The task is to find the strain along [100] under uniaxial stress at which the transverse strain of W2Si3Ge (Amm2) reaches 0.373 %, to within 0.030 %. Calculations with r2SCAN in GPAW 26.7.0 are used to answer it. Runs are limited to -2.4, -1.2, +1.2 and +2.4 %, and no intermediate settings are available.

The initial run was made at +1.2 % and gave −0.156 %. It is known that a crystal that is stretched in one direction usually shrinks across it. As the present value is too low, the next run uses −1.2 %, which returns 0.166 %. A straight line through the last two runs suggests −2.7 %. The nearest setting that can be used is −2.4 %, giving 0.353 %. This meets the target of 0.373 % within tolerance. The search is complete after three runs.